In this exercise we ask at which share of Al replaced by Sc the band gap of AlN (P4_2/mnm) reaches 5.1 eV, within 0.1 eV. We answer it with HISS calculations in the unnamed plane-wave code. Keep in mind that results can be obtained for 0, 25, 50, 75 and 100 % only, so those are the settings we can check.

We start at 100 %. The result is 3.8 eV.

We began at one end of the range and got a value below the target. The search can only continue in one direction now. Trying 50 % gives 4.4 eV.

The last step went the right way but not far enough, so we go further to 25 %. This gives 5.1 eV.

The result falls within the tolerance, so the search is finished after three runs.

All of the runs so far are collected in the following table, listed in the order they were made.

```json
[
  {"share replaced (%)": 100, "band gap (eV)": 3.8},
  {"share replaced (%)": 50, "band gap (eV)": 4.4},
  {"share replaced (%)": 25, "band gap (eV)": 5.1}
]
```